A search among crystals that contain tin for a specified minimum direct gap

Among 11 crystals that contain tin, a crystal with a minimum direct gap of 0.557 eV, within 0.100 eV, is sought. The candidates are calculated individually with r2SCAN in the unnamed plane-wave code.

Previous calculations give the following volumes per atom for the candidates.

| candidate | structure | volume per atom (Å³) |
|---|---|---|
| ZrSnO4 | Pc | 11.823 |
| ZnSnSbAs | R3m | 28.300 |
| SnTe | R3m | 32.851 |
| Ti2Sn3O10 | Cmmm | 11.421 |
| Si4Sn | R3m | 22.823 |
| Cd3Cu2Sn3O8 | C2 | 14.664 |
| HfSn3O8 | C2/m | 12.228 |
| SnPb3Se4 | Cmmm | 28.949 |
| HfSi2SnO8 | Cmmm | 9.999 |
| BaSn2PbO6 | Amm2 | 13.921 |
| SnPb3S4 | C2/m | 26.139 |

In earlier results for crystals that contain tin, the volume per atom and the minimum direct gap mostly move in opposite directions, so that a larger volume per atom tends to accompany a smaller minimum direct gap. This informs the choice of candidate.

The first candidate is HfSn3O8, with a minimum direct gap of 2.710 eV. Since the value exceeds the target, the next candidate has a larger volume per atom. This is SnPb3S4 (26.139 Å³), which yields 0.344 eV. Drawing a straight line through the last two points gives a volume per atom of approximately 24.887 Å³. Among the candidates not yet calculated, Si4Sn (22.823 Å³) is nearest, and it gives 0.550 eV. With this result inside the tolerance, the crystal is identified and the search stops.